Goal: an ionisation energy of 5.74 eV, within 0.03 eV. Candidates: 10 films that contain gallium. Method: PBE in GPAW, one candidate per run. Relaxation of the structures was done earlier, with PBEsol. Earlier calculations provide the band gap. The table shows it for each candidate.

```
candidate	crystal structure	film	band gap (eV)
GaInAs2(100)	Pmn2_1	6.2 Å	0.50
GaCuSe2(110)	I-42d	4.0 Å	1.89
Al4GaAs5(100)	Imm2	6.0 Å	0.25
GaInAsP(010)	Cm	8.1 Å	1.20
ZnGaPS(11-20)	R3m	7.6 Å	2.03
GaIn2N3(11-20)	P3m1	5.1 Å	0.60
GaAlP2(11-20)	R3m	7.7 Å	1.33
AlGaInN3(100)	P2_1	9.8 Å	1.40
Sc2GaN3(10-10)	P-3m1	5.4 Å	2.01
Al2GaInP4(11-20)	P3m1	3.9 Å	2.08
```

The rule for films that contain gallium is simple. A larger band gap mostly comes with a higher ionisation energy. So band gap guides the search. The first candidate is AlGaInN3(100). Its ionisation energy comes out as 5.42 eV. This is too low, so we need a larger band gap. ZnGaPS(11-20) has 2.03 eV. Its result is 5.73 eV. This crystal matches the target. The search ends.